### Data for NbAsP (Cm): bulk modulus against share of Nb replaced by Ta

For NbAsP (Cm), the share of Nb replaced by Ta is to be found at which the bulk modulus equals 132 GPa to within 1 GPa. The question is answered by calculations with PET-MAD-S 1.6, using UPET 0.3.1. No settings other than 25, 50, 75 and 100 % were considered in the calculations.

The search is started at 25 %, where 124 GPa is obtained.

The extreme setting used first gave too low a value. Consequently, only the settings on one side were left to be tried, and the run with 75 % followed, yielding 132 GPa. This value lies within the tolerance, so the search was concluded after two runs.